Finding the right share of P replaced by As for a chosen lattice parameter c in In2SbP (P3m1)

At which share of P replaced by As does the lattice parameter c of In2SbP (P3m1) reach 7.302 Å, to within 0.005 Å? Calculations with PET-OMAD-S in UPET can answer that. The calculations can only be run at a fixed set of settings: 0, 33.3, 66.7 and 100 %.

The search opens at 33.3 %, with a result of 7.266 Å. With the value too low and no direction yet known, the next calculation goes to 0 %. It returns 7.238 Å. By a linear estimate from the last two runs, the target lies near 76 %. The run at 66.7 %, the nearest setting available, gives 7.300 Å. That is within the tolerance, so the search ends after three runs.